Which of the crystals that contain cadmium has the wanted volume per atom

The task is to find, among 14 crystals that contain cadmium, a crystal with a volume per atom of 40.92 Å³, within 0.90 Å³. We calculate the volume per atom for one candidate after another, with PBE in VASP.

For every candidate the mean atomic mass is known in advance, as listed below.

```
candidate	structure	mean atomic mass (u)
Na6Cd2Mo	P6/mmm	50.97
AlCd2	P6_3/mmc	83.93
Cd2Se3	P6_3/mmc	92.35
MgCd3Se4	P6/mmm	84.68
CdC3	P4/mmm	37.11
Mg5CdS6	P2	35.52
CdHg	Cmmm	156.50
CdSe	I-43m	95.69
Cd3N2	P-6m2	73.05
CdCl	P4/mmm	73.93
Cd3Te2	P-4m2	118.49
Cd2TeO	P3m1	92.10
CdS4	Im-3m	48.13
Cd2As3	P-3m1	89.92
```

Among crystals that contain cadmium, a higher mean atomic mass has mostly gone together with a larger volume per atom in earlier results. This helps us decide which candidate to try next.

For CdS4, the first crystal we calculate, the volume per atom is 22.39 Å³. This is too low, so we turn to a crystal with a higher mean atomic mass: Cd3Te2, whose mean atomic mass is 118.49 u. It gives 41.28 Å³. Since this falls within the tolerance, this crystal is the answer, found after two runs.